At which volume per atom does the band gap of CdS (zinc blende) reach 3.06 eV, within 0.01 eV? We answer this with calculations using r2SCAN0 in the unnamed code. For this question, the set of allowed settings is fixed: 23.319, 24.312, 24.808 and 25.304 Å³.

At 24.312 Å³, the first run gives 3.17 eV. The value is above the target. With only one run we cannot tell which way to move, so we try 24.808 Å³. The result is 3.09 eV.

That was a step in the right direction, though not far enough. At 25.304 Å³, further on, the result is 3.06 eV. No further runs are needed, because this value is within the tolerance. In total, the search took three runs.

The runs described in this section appear in the table below, in the order in which they were carried out.

| volume per atom (Å³) | band gap (eV) |
|---|---|
| 24.312 | 3.17 |
| 24.808 | 3.09 |
| 25.304 | 3.06 |